Finding a crystal with a given band gap among crystals of space group Cm

The goal is a band gap of 3.098 eV, within 0.100 eV, among 10 crystals of space group Cm. Each candidate is calculated in turn, using mBJ in VASP. Structural relaxation was done separately, with PBE. Below, every candidate appears with its known mean atomic mass.

```
candidate   mean atomic mass (u)
Ge2Sb2Se5                   87.1
AlGaIn6N8                   56.1
Y3AlO6                      39.0
Ge2Sb2S5                    61.0
Ge2Sb2Te5                  114.1
Mg4Te3Se                    69.9
Zn3HgSe2S2                  77.3
MgZn2O3                     33.8
Hf2TiSi3C6                  46.8
Zn4Se3S                     66.3
```

Among crystals of space group Cm, a higher mean atomic mass has mostly gone with a smaller band gap in earlier results, and the search uses this as a guide.

We start with Ge2Sb2Te5, which gives 0.000 eV.

With the result too low, we turn to Mg4Te3Se, which has a lower mean atomic mass (69.9 u). Result: 3.078 eV.

Here the search ends, since this is the crystal that was looked for.